The goal is a volume per atom of 15.473 Å³ for TiMo2 (Fmmm), within 0.010 Å³. We vary the biaxial strain in the (010) plane and calculate each setting with PBEsol in VASP 6.6.1. The workflow accepts only 0, +0.5, +1 and +1.5 % as settings, so the answer has to come from this list.

We begin with 0 %, which gives 15.397 Å³. The current value is too low. Physics tells us that stretching a crystal usually gives it more volume. On that basis we pick +1 % next and get 15.546 Å³.

Fitting a straight line to the last two runs puts the target near +0.51 %. We take +0.5 %, the closest setting, which yields 15.471 Å³. This lies within the tolerance, so the search stops here after three runs.